Selecting from crystals that contain scandium a crystal of given minimum direct gap

The task is to find one of 14 crystals that contain scandium whose minimum direct gap is 4.532 eV, within 0.100 eV. The minimum direct gap is obtained from calculations with PBEsol in VASP 6.6.1, made for a single candidate at a time. For guidance we have the mean atomic mass of each candidate, which is known in advance and given in the following table.

| candidate | structure | mean atomic mass (u) |
|---|---|---|
| Sc3InO6 | R3 | 34.57 |
| LuY2ScO6 | I-42m | 49.37 |
| La2ScAlN4 | R3m | 50.72 |
| Sc2AlInO6 | P-6m2 | 32.77 |
| MgSc2O4 | spinel | 25.46 |
| Rb2ScInF6 | Fm-3m | 44.47 |
| Sc4Al2GaInN8 | Cmmm | 33.15 |
| Sc6GaInN8 | C2 | 35.40 |
| Sc5InN6 | Cm | 35.30 |
| ScHO2 | Pmn2_1 | 19.49 |
| Sc3GaN4 | Pmmm | 32.58 |
| ScAl3In4N8 | Pm | 43.58 |
| NaScS2 | R-3m | 33.02 |
| CaLuScTe2Se2 | P2/m | 96.16 |

Earlier results for crystals that contain scandium show that those with a higher mean atomic mass mostly have a smaller minimum direct gap. This guides the choice among the candidates.

1. Taking NaScS2 as the first candidate, we obtain a minimum direct gap of 2.387 eV.
2. Since the result falls short of the target, we turn to a lower mean atomic mass and take ScHO2, with 19.49 u, which gives 4.469 eV.

With this value inside the tolerance, the crystal in question has been found.